Problem: at which strain along [100] under uniaxial stress does the density of HfSnO4 (Cmmm) reach 7.768 g/cm³, within 0.009 g/cm³? We answer this with rev-vdW-DF2 calculations in CP2K 2026.2. Calculations are available only at the following settings: 0, +1, +2 and +3 %.

We begin at 0 % and obtain 7.940 g/cm³. The value so far is too high. Because stretching a crystal usually lowers its density, the next setting should lie on the side this indicates, so we try +2 %. It gives 7.825 g/cm³. Fitting a straight line to the last two results puts the target at roughly +3.0 %. Running at +3 %, the nearest setting, gives 7.767 g/cm³. That value lies close enough to the target of 7.768 g/cm³, and the search stops after three runs.